Using PBEsol calculations in Quantum ESPRESSO 7.5, one crystal at a time, we look among 14 crystals that contain germanium for a band gap of 2.34 eV, within 0.20 eV. Earlier calculations give the mean nearest-neighbour distance of each candidate, as listed in the table below.

| candidate | structure | mean nearest-neighbour distance (Å) |
|---|---|---|
| VW2Si3Ge3 | I4mm | 2.590 |
| Pd2IrRuGe2 | P-6m2 | 2.541 |
| PtGeSe | Pca2_1 | 2.467 |
| LiGePO4 | I-4 | 1.712 |
| Hf3GeO8 | C2/m | 1.973 |
| TaAlGe2O6 | Fm-3m | 2.044 |
| Si3GeO8 | P3 | 1.626 |
| BeGeN2 | I-42d | 1.792 |
| Zr2Si3GeN8 | R-3m | 1.949 |
| Ir4SiGe | R-3m | 2.425 |
| NbRhGe | half-Heusler | 2.559 |
| Si3GeC2 | P3m1 | 1.974 |
| HfGeO4 | I4_1/amd | 1.811 |
| Ge2OF5 | C2/m | 1.840 |

Earlier results for crystals that contain germanium show that mean nearest-neighbour distance and band gap mostly move in opposite directions, so that a larger mean nearest-neighbour distance tends to go with a smaller value of band gap. We use this to guide the choice among the candidates.

For Pd2IrRuGe2, our first candidate, the result is 0.00 eV. Since the result is too low, we choose TaAlGe2O6, whose mean nearest-neighbour distance of 2.044 Å is smaller. The calculation gives 2.01 eV. A straight line through the last two results puts the target at a mean nearest-neighbour distance of about 1.962 Å. Of the candidates left, Hf3GeO8 comes nearest with 1.973 Å, and it gives 2.42 eV. This is the crystal we were looking for, and it took three runs to find it.